At which pressure does the change in volume per atom of NaLiAs2F12 (R-3m) reach −4.8 %, within 0.4 %? Calculations with PBE in VASP answer this. The available settings are 1.5, 3, 4.5 and 6 GPa, and no others can be run.

At 4.5 GPa, the first value is −10.9 %. Too low so far. To learn the direction, a second run is made at 3 GPa, giving −8.2 %. A straight line through the last two points crosses the target at about 1.1 GPa. Of the available settings, 1.5 GPa is nearest. It gives −4.7 %. This result is close enough to the target, so no further run is needed.